For NbAu2 (P6/mmm), the question is what biaxial strain in the (11-20) plane gives a volume per atom of 17.2 Å³, within 0.1 Å³. Runs at different settings were calculated in VASP with r2SCAN. No settings other than -4.5, -3, -1.5 and 0 % can be used in the calculations.

The first run, at -1.5 %, gives 16.9 Å³.

The current result is too low. From physics it is known that stretching a crystal usually gives it more volume. Following this, the next run used 0 % and gave 17.2 Å³. The result is within the tolerance, so the search is complete after two runs.